## Finding the strain along [110] under uniaxial stress that gives TiSnPb2O6 (P4mm) a set mean nearest-neighbour distance

We sought the strain along [110] under uniaxial stress at which the mean nearest-neighbour distance of TiSnPb2O6 (P4mm) reached 2.073 Å to within 0.001 Å, using rVV10 calculations in the unnamed plane-wave code. Only the settings -2, -1, 0, +1 and +2 % were accessible to the calculations.

We started at +2 %, which gave 2.077 Å. Because stretching a crystal usually moves its atoms apart, and the value so far was too high, we moved to +1 %. It gave 2.073 Å. It was within the tolerance, so the search stopped there.